We look for a crystal among 10 crystals of space group I4/mmm with a density of 3.594 g/cm³, to within 0.200 g/cm³. Each run covers one candidate, with PBE in VASP 6.6.1.

The candidates and their known mean atomic masses are listed below.

```
candidate  mean atomic mass (u)
CsBa3                       136
NaY2B2                       44
NaF                          21
Yb                          173
Be2Sb                        47
B3P                          16
Al3As                        39
Mg2Se                        43
BiTe2N                      120
Hf4O3                       109
```

For crystals of space group I4/mmm, earlier results link a higher mean atomic mass mostly to a higher density. The next candidate is chosen accordingly.

1. The first candidate is Mg2Se, with a density of 3.204 g/cm³.
2. The value falls short, so we choose a higher mean atomic mass. Be2Sb, with 47 u, gives 4.686 g/cm³.
3. Too high. We move to a lower mean atomic mass and take NaY2B2 (44 u), which gives 3.767 g/cm³.

This is the crystal that was looked for, and the search ends.